Target: density of InBSbP (R3m) equal to 5.061 g/cm³, within 0.020 g/cm³. The biaxial strain in the (0001) plane needed is found from r2SCAN+rVV10 calculations in VASP 6.6.1. No settings other than -1.5, 0, +1.5 and +3 % can be run.

Run 1, at 0 %: 5.319 g/cm³. Result so far: too high. It is known that stretching a crystal usually lowers its density. Accordingly, +3 % was run next and gave 5.069 g/cm³. This meets the target of 5.061 g/cm³ within the tolerance. No further runs were made.